The aim is to set the biaxial strain in the (111) plane so that Mn4Ni3Pd (Im-3m) reaches a volume per atom of 12.023 Å³, to within 0.030 Å³. Calculations with LDA in Quantum ESPRESSO are used for this. The available settings are 0, +1, +2 and +3 %. No others can be run.

We start at 0 %. The result is 11.677 Å³.

The result so far is too low. Physics gives a guide here: stretching a crystal usually gives it more volume. Following it, we choose +2 % and obtain 12.035 Å³.

That lies within the tolerance. The search is complete after two runs.